Calculations with EAM in LAMMPS 22 Jul 2025 were used to find the biaxial strain in the (001) plane at which FeNi6Pt (P4/mmm) has a density of 11.54 g/cm³, within 0.02 g/cm³. Only the settings -4.5, -3, -1.5 and 0 % can be computed.

At 0 %, the first calculation gave 11.19 g/cm³. So far the result is too low. It is known that stretching a crystal usually lowers its density. The search therefore moves to -1.5 %. There the value is 11.29 g/cm³.

The last two runs define a straight line that meets the target at roughly -5.3 %. The nearest setting we could use was -4.5 %, and it gave 11.55 g/cm³. This meets the tolerance. In total, the search required three runs.